Here is the question. At which pressure does the density of Hf2TiMoN4 (P4mm) reach 10.604 g/cm³, within 0.020 g/cm³? We answer it with PBE calculations in VASP. Nothing between the listed points is computed. The available settings are 0, 3, 6 and 9 GPa.

First try: 3 GPa. That gives 10.710 g/cm³.

Right now we are too high. From physics, pressure raises the density. So the next run should use 0 GPa. That run gives 10.591 g/cm³.

That is close enough to the target. The search took two runs.

Interpolating between the runs, exactly 10.604 g/cm³ would come at about 0.33 GPa.